Among 11 films that contain zinc, a crystal with a band gap of 2.74 eV, within 0.10 eV, is sought. Candidates are calculated one after the other with PBEsol in Quantum ESPRESSO.

The mean nearest-neighbour distance of each candidate, as known from earlier calculations, is listed in the following table.

| candidate | crystal structure | film | mean nearest-neighbour distance (Å) |
|---|---|---|---|
| ZnCd3Se4(010) | Cm | 8.4 Å | 2.502 |
| TiZnO3(11-20) | R-3 | 5.1 Å | 1.881 |
| Zn3CdHgSe5(100) | Imm2 | 4.1 Å | 2.413 |
| Mn2ZnNi(110) | P4/mmm | 8.2 Å | 2.457 |
| ZnCu(110) | CsCl type | 8.2 Å | 2.521 |
| ZnCu2Hg(110) | Pmmm | 6.4 Å | 2.550 |
| CdZnS2(110) | I-42d | 7.9 Å | 2.325 |
| Mg5Zn3Hg2O10(001) | – | 11 Å, Hg at the surface | 2.094 |
| ScZnAlO4(11-20) | R3m | 6.5 Å | 1.875 |
| ZnHgSe2(11-20) | P3m1 | 6.2 Å | 2.451 |
| ZnNi(110) | P4/mmm | 9.4 Å | 2.449 |

Among films that contain zinc, a larger mean nearest-neighbour distance has mostly been found together with a smaller band gap in earlier results. The choice of the next candidate is guided by this. A first calculation was made for ZnCu(110), giving 0.00 eV. Since the result was too low, TiZnO3(11-20) was chosen next for its smaller mean nearest-neighbour distance of 1.881 Å. A value of 2.81 eV was obtained. Since this crystal meets the target, it is taken as the result of the search, which required two runs.